At what strain along [0001] under uniaxial stress does the density of WMo2 (CdI2 type) come to 13.337 g/cm³, within 0.010 g/cm³? Calculations with PBEsol in the unnamed plane-wave code answer this. The computed data cover only the settings -2.4, -1.2, 0, +1.2 and +2.4 %.

At -1.2 % the result is 13.507 g/cm³. The result is too high, and because stretching a crystal usually lowers its density, the correction points toward 0 %. The run there gives 13.451 g/cm³.

By a straight line through the two latest runs, the target lies at about +2.4 %, so +2.4 % is next, giving 13.342 g/cm³. As this lies within the tolerance, no further runs are needed. The search took three runs.